**Search for the strain along [11-20] under uniaxial stress that gives Ti3Ga (P6_3/mmc) a target volume per atom**

The question is at which strain along [11-20] under uniaxial stress the volume per atom of Ti3Ga (P6_3/mmc) reaches 15.732 Å³, within 0.007 Å³. Calculations with PBEsol in the unnamed plane-wave code answer it. No runs can be made at settings other than -1.5, -0.75, 0, +0.75 and +1.5 %.

A first run at 0 % gives 15.716 Å³. The last result was too low. It follows from physics that stretching a crystal usually gives it more volume. The search accordingly proceeds to +1.5 %. The run gives 15.795 Å³.

The target lies between the results at 0 % and +1.5 %. The next run is at +0.75 %, between the two. It gives 15.750 Å³. The search ends without a match. The target, 15.732 Å³, falls between the results for 0 % and +0.75 %. These two settings are adjacent. Neither lies within the tolerance. The best result is 15.716 Å³, obtained with 0 %. Interpolating linearly gives about +0.35 %.